### What thickness of a film with (010) faces brings Ga4As3P (Cm) to the wanted ionisation energy

At which thickness of a film with (010) faces does the ionisation energy of Ga4As3P (Cm) reach 5.122 eV, within 0.010 eV? Calculations with PBEsol in GPAW 26.7.0 answer this. Runs are possible at 4, 6, 8 and 10.1 Å and at no other setting.

The search begins with a run at 8 Å, which gives 5.089 eV. Since the result is too low and one point alone does not give a direction, a second run follows at 10.1 Å. The result is 5.041 eV. This moved the value the wrong way. A run at 6 Å, on the other side, gives 5.124 eV. This is within the tolerance of the target, so the search ends here.